Calculations at the PBEsol level in Quantum ESPRESSO are used here to find at which strain along [111] under uniaxial stress the Poisson's ratio of AlSb (zinc blende) equals 0.2594, within 0.0005. The available settings are 0, +0.75, +1.5 and +2.25 %, and runs at settings in between are not possible.

A first run at 0 % comes out at 0.2700. Starting from an end setting gave a result that is too high. The search therefore proceeds in the one direction left open, to +0.75 %, where the result is 0.2665. The linear estimate through the last two points is about +2.27 %. At +2.25 %, the nearest setting available, the result is 0.2591. This meets the target: at +2.25 % the value is 0.2591, after three runs.